Search over biaxial strain in the (001) plane for TiSiO4 (F-43m). Target mean nearest-neighbour distance: 1.6604 Å within 0.0004 Å. Each run is a PBE calculation in VASP. Calculations can be done for -1.5, -0.75, 0, +0.75 and +1.5 % and for no other settings.

Run 1, at 0 %: 1.6623 Å.
The value so far is too high. It is known that stretching a crystal usually moves its atoms apart. So the next setting is -1.5 %. It gives 1.6584 Å.
The last two points on a straight line give about -0.73 % for the target. The run goes to -0.75 %, the nearest option, and gives 1.6603 Å.
This is close enough. The search is complete after three runs.